### Adjusting the pressure to set the mean nearest-neighbour distance of Si5SnC6 (C2)

The aim here is to find the pressure at which Si5SnC6 (C2) has a mean nearest-neighbour distance of 1.915 Å, to within 0.003 Å, using GFN1-xTB in tblite 0.8.0. Runs can be carried out at 0, 5, 10, 15 and 20 GPa but not in between or beyond these settings.

The search begins at 20 GPa, with a result of 1.877 Å. So far the value is too low. Since pressure usually brings the atoms closer together, the next run moves to the side that this points to, with 15 GPa, and gives 1.888 Å. A linear estimate from the last two results puts the target near 2.7 GPa. We therefore run at 5 GPa, the closest available setting, and obtain 1.914 Å. This is close enough to the target of 1.915 Å, within the tolerance, and the search ends after three runs.